Task: find the strain along [11-20] under uniaxial stress at which the band gap of Se (P3_221) reaches 0.487 eV, within 0.006 eV. Each trial is a PBE+D3(BJ) calculation in VASP 6.6.1. The settings that can be run are -0.8, 0, +0.8 and +1.6 %, and nothing in between.

At 0 %, the first run gives 0.448 eV.
This is too low, and a single run does not show which way to go, so a second run is made at -0.8 %. It gives 0.423 eV.
The last two runs, joined by a straight line, point to about +1.25 %. At +1.6 %, the nearest setting available, the result is 0.507 eV.
Drawing a straight line through the last two results gives an estimate of about +1.03 %. We run at +0.8 %, the nearest available setting, and get 0.475 eV.
Since 0.487 eV lies between the results for the adjacent settings +0.8 % and +1.6 %, and neither is within the tolerance, no available setting fits. The best we can report is +0.8 %, giving 0.475 eV. Linear interpolation between the two suggests about +1.10 %.

To summarise, the next table shows all of these runs in the order they were performed.

| strain (%) | band gap (eV) |
|---|---|
| 0 | 0.448 |
| -0.8 | 0.423 |
| 1.6 | 0.507 |
| 0.8 | 0.475 |